## Thickness of a film with (11-20) faces as a means of setting the ionisation energy of AlGa3Sb4 (P3m1)

For AlGa3Sb4 (P3m1), the question is which thickness of a film with (11-20) faces brings the ionisation energy to 4.88 eV, within 0.02 eV. This is answered by calculations with PBEsol in VASP. Runs are limited to 4.3, 6.5, 8.6 and 10.8 Å, and no intermediate settings are available.

A first calculation is made at 4.3 Å and gives 5.17 eV. A value that is too high at the outermost setting leaves only one direction for the search. The next run therefore used 6.5 Å, and the value obtained was 4.98 eV. The direction was correct, but the step was not large enough, so a run at 8.6 Å follows. It yields 4.87 eV. This lies within the tolerance, and the search is complete after three runs in total.